# Finding the strain along [0001] under uniaxial stress at which GeSnTeSe (R3m) reaches a given mean nearest-neighbour distance

I looked for the strain along [0001] under uniaxial stress at which the mean nearest-neighbour distance of GeSnTeSe (R3m) comes to 2.862 Å, within 0.001 Å, using PBE in the unnamed code. We can only run the calculations at 0, +1, +2 and +3 %.

The first run, at 0 %, gives 2.867 Å.

With the first run at the limit of the range giving a value that was too high, every remaining setting lies on one side of it. Next in line was +2 %, which gave 2.859 Å.

The linear estimate from the last two runs is about +1.2 %. The closest setting available is +1 %, giving 2.863 Å.

At +1 % the result, 2.863 Å, meets the target of 2.862 Å. That took three runs.

Here are the runs, in the order in which they were made:

| strain (%) | mean nearest-neighbour distance (Å) |
|---|---|
| 0 | 2.867 |
| 2 | 2.859 |
| 1 | 2.863 |